Strain along [001] under uniaxial stress as a handle on the uniaxial stress of ZrTiTe4 (P2/m)

At which strain along [001] under uniaxial stress does the uniaxial stress of ZrTiTe4 (P2/m) come to -1.642 GPa, within 0.200 GPa? Calculations with r2SCAN+D3(BJ) in VASP answer this. Runs can only be set up at the following settings: -2, -1, +1 and +2 %.

The search begins at -1 %, which gives -0.796 GPa.

So far the result is too high, and it is known that more stretching needs more tensile stress. The search therefore continues with -2 % and obtains -1.610 GPa. This result lies within the tolerance, and the search ends here.